# Selecting one of the crystals that contain silver by its maximum zone-centre phonon frequency without LO shift

The question was which of 10 crystals that contain silver had a maximum zone-centre phonon frequency without LO shift of 213.0 cm⁻¹, within 20.0 cm⁻¹. The maximum zone-centre phonon frequency without LO shift was calculated with SevenNet-l3i5 in SevenNet, one candidate at a time.

The values of the mean atomic mass, known in advance for each candidate, are collected below.

```
candidate	structure	mean atomic mass (u)
MgZnAgGe	F-43m	67.5
Mn2Ag3Pd3	I4mm	94.1
MnAg2N2	P-3m1	59.7
LiAg2Bi	Heusler	107.9
Al5Cu2Ag2Rh	Cm	58.1
Ag3SF2	Immm	65.6
Mg3Ag2P2Se	P4/mmm	53.7
Ta3AgO8	Pmmn	64.9
Al3AgAs2Se2	P-4m2	62.1
AgS3N	R3c	43.6
```

For crystals that contain silver, earlier work had found that the maximum zone-centre phonon frequency without LO shift tended to be lower when the mean atomic mass was higher. This served as a guide in choosing candidates.

A first calculation, for MnAg2N2, gave a maximum zone-centre phonon frequency without LO shift of 536.1 cm⁻¹. As the value was above the target, Mn2Ag3Pd3 was calculated next, having a higher mean atomic mass, 94.1 u. It gave 209.8 cm⁻¹. This result met the target of 213.0 cm⁻¹ within the tolerance, so the crystal sought had been identified after two runs.